Which of 12 arsenic-doped crystals has a substitution energy of -0.59 eV, to within 0.08 eV? To answer this, the substitution energy is calculated for one candidate at a time, with r2SCAN+D4 in the unnamed code. Earlier calculations give the change in volume per atom for every candidate, as set out in the following table.

| candidate | crystal structure | defect | change in volume (%) |
|---|---|---|---|
| Li2Se | antifluorite | As-doped, cell of 48 atoms | 0.398 |
| GaS | R-3m | As-doped, +2.4% biaxial strain in the (0001) plane, cell of 64 atoms | -0.657 |
| CuInS2 | I-42d | As-doped, cell of 32 atoms | 2.264 |
| Sr2Ca2BiSbO | I4mm | As-doped, cell of 35 atoms | -1.522 |
| Ga3InSeS3 | P3m1 | As-doped, cell of 32 atoms | -0.456 |
| BN | wurtzite | As-doped, cell of 72 atoms | 3.259 |
| InN | wurtzite | As-doped, cell of 48 atoms | -0.501 |
| Sr5TeSe4 | I4/m | As-doped, cell of 40 atoms | 0.303 |
| Ga2TeSe2 | I4_1md | As-doped, cell of 30 atoms | -0.649 |
| Ga3InSe3S | P3m1 | As-doped, cell of 32 atoms | -0.798 |
| BaAl2Se2S2 | Cccm | As-doped, cell of 28 atoms | 0.794 |
| Ga2S3 | Cc | As-doped, cell of 40 atoms | 0.743 |

Earlier results for arsenic-doped crystals show that those with a larger change in volume per atom mostly have a higher substitution energy. This guides the choice of the next candidate.

1. First, As-doped CuInS2 is calculated, giving 2.72 eV.
2. Since the value exceeds the target, the next candidate should have a smaller change in volume per atom. This is As-doped Sr5TeSe4, at 0.303 %, which yields 3.11 eV.
3. This goes against the rule of thumb: As-doped Sr5TeSe4 lies further from the target than before. Change in volume per atom is therefore not all that matters, and we carry on. Since the value exceeds the target, the next candidate should have a smaller change in volume per atom. This is As-doped Sr2Ca2BiSbO, at -1.522 %, which yields -0.60 eV.

This is the crystal that was sought, so the search stops after three runs.